Our aim was to identify, among 12 crystals that contain nitrogen, a crystal with a density of 4.70 g/cm³ to within 0.30 g/cm³. Each candidate's density was calculated in turn with optB88-vdW in SIESTA. The mean atomic mass of every candidate is already known and is listed in the table below.

```
candidate     structure  mean atomic mass (u)
HfTiN              Cmmm                 80.12
H3Se2C4NO           P-1                 21.73
ScAl3In2N6         P31m                 36.63
ScB3N4             Imm2                 16.68
LaTaN2O            Fmmm                 72.77
AlInAsN            Pmm2                 57.68
Mg3SiGe2P3N3       P31m                 31.77
Ba3SbN         P6_3/mmc                109.55
BeSiN2            P-6m2                 16.28
CaSiBN           P4/nmm                 23.25
La2PN            P4/mmm                 80.70
Li5NCl2            R-3m                 14.95
```

Earlier results for crystals that contain nitrogen show that those with a higher mean atomic mass mostly also have a higher density, and this was used to guide the choice of candidates.

Our starting point was Ba3SbN, for which the calculation gave 5.47 g/cm³. This is too high, so we turned next to a crystal with a lower mean atomic mass, namely La2PN, whose mean atomic mass is 80.70 u. It gave 5.67 g/cm³. The calculation for La2PN did not follow the rule of thumb and led away from the target, so the mean atomic mass cannot be the whole story. We pressed on with the remaining candidates. Since the value lay above the target, the next candidate was LaTaN2O, which has a lower mean atomic mass of 72.77 u, and its calculation returned 9.05 g/cm³. Against our expectation, LaTaN2O took us further from the target, which shows that the mean atomic mass is not the only factor involved. The search went on nonetheless. With the value above the target, we moved to ScB3N4, whose mean atomic mass of 16.68 u is lower, and found 2.64 g/cm³. From a linear estimate based on the last two results we expected the target near a mean atomic mass of 34.71 u, so we took ScAl3In2N6, the closest remaining candidate at 36.63 u, and obtained 4.64 g/cm³. The search therefore stopped with this crystal as the one being looked for.